The goal is to find, among 8 crystals of two elements, a crystal with an elastic constant C44 of 61.26 GPa. A deviation of 1.00 GPa is accepted. The elastic constant C44 of each candidate is computed separately with PET-OMAD-S in UPET. The mean nearest-neighbour distance of each candidate is known from earlier calculations. The values are listed below.

```
candidate           mean nearest-neighbour distance (Å)
Ag4Au (R-3m)                                     2.8569
HfH2 (I4/mmm)                                    2.0305
MgAu3 (Cu3Au type)                               2.8743
SnPb (rock salt)                                 3.1153
ScGa3 (Cu3Au type)                               2.8603
In2O3 (R-3c)                                     2.1329
Si3Sn (P-4m2)                                    2.4302
AgIr3 (P4/mmm)                                   2.6787
```

For crystals of two elements, earlier results link the mean nearest-neighbour distance and the elastic constant C44. Where the mean nearest-neighbour distance is larger, the elastic constant C44 is mostly lower. This guides the selection. We start with SnPb. The calculation gives 5.39 GPa. The target is higher than this result. A candidate with a smaller mean nearest-neighbour distance is therefore chosen. Si3Sn, at 2.4302 Å, gives 44.48 GPa. The target is estimated at a mean nearest-neighbour distance of about 2.1361 Å by a straight line through the last two points, and In2O3, with 2.1329 Å, is the closest remaining choice. It gives 61.07 GPa. This crystal fulfils the target of 61.26 GPa. The search is complete.